Using PET-OMAD-S in UPET, we search for the share of P replaced by N at which the volume per atom of BP (zinc blende) comes to 9.5 Å³, allowing a deviation of 0.3 Å³. Our calculations admit no settings other than 0, 33.3, 66.7 and 100 %.

At 0 %, the starting point, the calculation yields 11.5 Å³. With the first run at the outermost setting and its value too high, all remaining settings lie on a single side. The calculation therefore continues with 33.3 %, which yields 9.5 Å³. This lies within the tolerance, and the search ends after two runs.